**Finding the biaxial strain in the (100) plane that gives Ti2VC3 (Immm) a wanted density**

This entry determines, by GFN1-xTB calculations in tblite 0.8.0, the biaxial strain in the (100) plane at which Ti2VC3 (Immm) attains a density of 5.49 g/cm³ within 0.01 g/cm³. Calculations can be done at -1, -0.5, 0, +0.5 and +1 % and at no other settings.

A first calculation at -0.5 % yields 5.52 g/cm³. Because stretching a crystal usually lowers its density, a value that is too high tells me which side to search. I choose +0.5 % and obtain 5.45 g/cm³. From the last two runs, a straight line points to about -0.07 %. At 0 %, the nearest available setting, the result is 5.49 g/cm³. The result falls inside the tolerance, and I stop the search at this point.